Finding a crystal with a chosen bulk modulus among crystals that contain gallium

We look for a bulk modulus of 93 GPa, within 2 GPa, among 12 crystals that contain gallium. The candidates are calculated one after the other with PBE+D3(BJ), run in CP2K 2026.2. The volume per atom of each candidate has been calculated before. These results are collected below.

```
candidate    structure  volume per atom (Å³)
GaInSbN           Pmm2                 21.30
Ga2SbP           P-4m2                 24.52
Ga4SbPN2         I-42m                 17.38
Al2GaSb2As        P3m1                 27.24
GaInSbP           Pmm2                 27.28
GaInSb2           P3m1                 32.25
Ga2TeSe          P-3m1                 27.68
GaInSe2            R3m                 27.07
AlGaSbAs          Pmm2                 26.00
GaAs         rock salt                 18.89
Ga2In2Bi3As        R3m                 33.09
GaInSb2          P-4m2                 32.22
```

We can make use of earlier results for crystals that contain gallium. In those, the volume per atom and the bulk modulus mostly move in opposite directions, so a larger volume per atom points to a lower bulk modulus. First in line is AlGaSbAs. The calculated bulk modulus is 60 GPa. The result falls short of the target. So we look for a smaller volume per atom and take Ga4SbPN2, with 17.38 Å³. Its result is 94 GPa. We are now within the tolerance, so this is the crystal the search was meant to find.